Using GPAW with PBE, candidates among 13 crystals that contain tin are calculated one by one until one has a minimum direct gap of 1.743 eV, within 0.070 eV. From previous calculations, the formation energy of each candidate is listed below.

| candidate | formation energy (eV/atom) |
|---|---|
| Ag2SnPbSe4 (I-4) | -0.2755 |
| HfSnO4 (P2/c) | -2.5162 |
| Rb2SnPbI6 (P4/mmm) | -1.0432 |
| Sr2HfSnO6 (P4/mmm) | -2.7375 |
| SnPbO3 (cubic perovskite) | -1.3315 |
| Cs2CdSnI6 (P4/m) | -1.0857 |
| SiSnS4 (P2) | -0.3953 |
| Ba2TiSnO6 (Amm2) | -2.6202 |
| Cs4SnS4 (P-43m) | -1.0016 |
| TlSnF3 (cubic perovskite) | -1.9820 |
| Rb2SrSnBr6 (P2_1/c) | -1.7014 |
| ZnAl6SnN8 (Pm) | -0.9576 |
| Al2GeSnO6 (R3) | -2.0103 |

Choice of candidate uses a trend from earlier results: among crystals that contain tin, those with a higher formation energy mostly have a smaller minimum direct gap.

For Ag2SnPbSe4, taken first, the minimum direct gap is 1.058 eV. The result is below target. Next comes Cs2CdSnI6, whose formation energy is lower at -1.0857 eV/atom, and it gives 1.499 eV. A straight line through the last two results puts the target at a formation energy of about -1.5340 eV/atom. Nearest among those left is Rb2SrSnBr6 (-1.7014 eV/atom), which gives 1.734 eV. Match found. The search ends with this crystal.